### Target lattice parameter a of PtSeS (C2/m) and the corresponding share of Pt replaced by Sb

The question is at which share of Pt replaced by Sb the lattice parameter a of PtSeS (C2/m) comes to 11.51 Å, within 0.03 Å. It was answered by calculations with PBE+D3(BJ) using the unnamed plane-wave code. Calculations can be performed only at the following settings: 0, 8.33, 12.5 and 25 %.

Initially, a value of 11.73 Å was obtained at 8.33 %. The result exceeds the target. Since one run cannot indicate the direction, a further run was made at 12.5 %, which yielded 11.76 Å. The change moved away from the target. A run at 0 %, on the opposite side, gave 11.53 Å. This result is within the tolerance, so the search was concluded.